The search runs over 15 crystals that contain tin. The target effective hole mass is 1.419 mₑ, within 0.050 mₑ. One candidate at a time gets an SCAN calculation in VASP 6.6.1. From earlier calculations, we already know the band gap of each candidate. Here they are.

```
candidate            band gap (eV)
Ba2ZrSnO6 (P4/mmm)            2.96
Ge3SnTe4 (Cm)                 0.37
Sr2SnO4 (I4/mmm)              3.49
TiSnPb2O6 (P4/mmm)            2.21
TiGeSn2Se4S4 (C2)             1.29
Si3SnO8 (Immm)                4.49
Sc2Au2GeSn (P-4m2)            0.43
SnO2 (rutile)                 1.66
SnO2 (I4_1/amd)               2.24
Sc4Au4GeSn3 (P-43m)           0.39
SiGeSn2O8 (Immm)              2.19
SrAlSnH (P3m1)                0.77
SrAl2SnO6 (I-42m)             1.39
Ba3SnO4 (Amm2)                1.98
HfSi2SnO8 (Cmmm)              3.62
```

Earlier results for crystals that contain tin show a trend. Those with a larger band gap mostly have a larger effective hole mass. We use this to guide the choice.

1. The first candidate is Ba3SnO4. Its effective hole mass comes out at 0.704 mₑ.
2. We fell short. So we pick Ba2ZrSnO6, which has a larger band gap of 2.96 eV. The result is 1.325 mₑ.
3. Draw a straight line through the last two results. It puts the target at a band gap of about 3.11 eV. Of the crystals left, Sr2SnO4 comes nearest, at 3.49 eV. It gives 1.376 mₑ.

That is close enough to the target. This crystal is the one, and it took three runs to find.